# WMoSe2S2 (Pm): minimum direct gap against biaxial strain in the (001) plane

We seek the biaxial strain in the (001) plane at which WMoSe2S2 (Pm) has a minimum direct gap of 1.103 eV, to within 0.004 eV. The minimum direct gap is calculated with PBEsol using SIESTA. Before the calculations, each structure was relaxed using PBE+D3(BJ). Consider only -1.5, -1, -0.5 and 0 %, since runs at any other setting are not possible here.

The run at 0 % returns 1.192 eV. The first value is too high, and it was obtained at an end of the range. Only one direction is left. Setting -0.5 % gives 1.165 eV.

From the last two runs, a linear estimate gives -1.65 %. The run at the nearest setting, -1.5 %, yields 1.103 eV. This meets the target: at -1.5 % the value is 1.103 eV. The search took three runs.